Which of 14 crystals that contain boron has a formation energy of -0.94 eV/atom, within 0.05 eV/atom? The formation energy is calculated with MACE-MPA-0 in MACE 0.3.16, one candidate at a time.

From earlier calculations, the mean nearest-neighbour distance is available for every candidate. These values are tabulated below.

```
candidate,mean nearest-neighbour distance (Å)
VB2 (P6/mmm),1.912
Al2GaBN4 (Pmm2),1.811
Al6GaBAs8 (P3m1),2.408
Cr2AlB (P6_3/mmc),2.175
Li2ZrAlBO6 (R3m),1.715
HfB2 (P6/mmm),2.053
B5As2P2N (R3m),1.882
Ga2InB2Sb5 (R3m),2.469
LiB (NiAs type),1.998
AlGa2B3P3N3 (P31m),1.799
LaLuB8 (Pmc2_1),1.917
AlBSb2 (P-4m2),2.424
Al2BSb2As (Cm),2.305
Ga7BAs8 (Pm),2.378
```

The selection was guided by earlier results for crystals that contain boron, according to which those with a larger mean nearest-neighbour distance mostly have a higher formation energy. Al6GaBAs8 is calculated first: -0.31 eV/atom. Since the result is too high, Cr2AlB follows, its mean nearest-neighbour distance being smaller at 2.175 Å. It gives -0.12 eV/atom. Cr2AlB does not follow the rule of thumb: its result moved away from the target. Factors besides the mean nearest-neighbour distance matter. Search continued. To bring the value down, B5As2P2N is calculated (mean nearest-neighbour distance 1.882 Å, smaller): -0.09 eV/atom. Contrary to expectation, B5As2P2N lies further from the target. So the mean nearest-neighbour distance alone does not decide the outcome, and the search goes on. To bring the value down, Li2ZrAlBO6 is calculated (mean nearest-neighbour distance 1.715 Å, smaller): -2.60 eV/atom. From a straight line through the latest two points, a mean nearest-neighbour distance of about 1.825 Å is expected. Al2GaBN4 (1.811 Å) is calculated next: -0.94 eV/atom. This result meets the target of -0.94 eV/atom, so the crystal sought has been found, after five runs.